The aim is to find the pressure at which Al3Ga2P5 (I-4m2) has a density of 3.04 g/cm³, to within 0.01 g/cm³. Calculations were performed with PBE using VASP. Results exist for the settings 0, 1.5, 3, 4.5 and 6 GPa only. Intermediate settings were not computed.

The first run, at 0 GPa, gives 2.99 g/cm³.

As pressure raises the density, and the value obtained so far was too low, the search continued with 1.5 GPa. The result was 3.04 g/cm³. The search therefore ends, having required two runs in total.